Here the search runs over 10 films with (100) faces that contain oxygen, seeking an ionisation energy of 5.44 eV within 0.09 eV. We compute one candidate at a time, with LDA in the unnamed code. Earlier calculations give the following values of mean nearest-neighbour distance for the candidates.

```json
[
  {"candidate": "CeO2(100)", "crystal structure": "I4_1/amd", "film": "6.4 Å", "mean nearest-neighbour distance (Å)": 2.1176},
  {"candidate": "HfO2(100)", "crystal structure": "P4_2/nmc", "film": "8.9 Å", "mean nearest-neighbour distance (Å)": 2.0339},
  {"candidate": "ZrTi3O8(100)", "crystal structure": "Cmmm", "film": "9.7 Å", "mean nearest-neighbour distance (Å)": 1.8787},
  {"candidate": "Bi2SeO2(100)", "crystal structure": "I4/mmm", "film": "3.9 Å", "mean nearest-neighbour distance (Å)": 2.2517},
  {"candidate": "MnO2(100)", "crystal structure": "Pnma", "film": "4.5 Å", "mean nearest-neighbour distance (Å)": 1.7833},
  {"candidate": "Sr2HfSnO6(100)", "crystal structure": "I4/m", "film": "5.6 Å", "mean nearest-neighbour distance (Å)": 2.0610},
  {"candidate": "ZrSi3O8(100)", "crystal structure": "Cmmm", "film": "8.9 Å", "mean nearest-neighbour distance (Å)": 1.7571},
  {"candidate": "SiGeN2O(100)", "crystal structure": "P2_1", "film": "19.1 Å", "mean nearest-neighbour distance (Å)": 1.6773},
  {"candidate": "Sr2ZrTiO6(100)", "crystal structure": "I4/m", "film": "11.1 Å", "mean nearest-neighbour distance (Å)": 2.0265},
  {"candidate": "SiO2(100)", "crystal structure": "rutile", "film": "8.4 Å", "mean nearest-neighbour distance (Å)": 1.7211}
]
```

We choose with a rule drawn from earlier results for films with (100) faces that contain oxygen: a larger mean nearest-neighbour distance mostly means a lower ionisation energy.

The search begins with ZrTi3O8(100), which gives 7.62 eV.

Too high. The next candidate, Bi2SeO2(100), has a larger mean nearest-neighbour distance (2.2517 Å) and gives 5.16 eV.

Since this falls short, we choose a candidate with a smaller mean nearest-neighbour distance, namely CeO2(100) (2.1176 Å). Its result is 5.34 eV.

A linear estimate based on the last two results suggests a mean nearest-neighbour distance of about 2.0431 Å. We therefore calculate HfO2(100), whose mean nearest-neighbour distance of 2.0339 Å is the nearest remaining, and find 5.42 eV.

This is the crystal we were looking for, and the search ends here.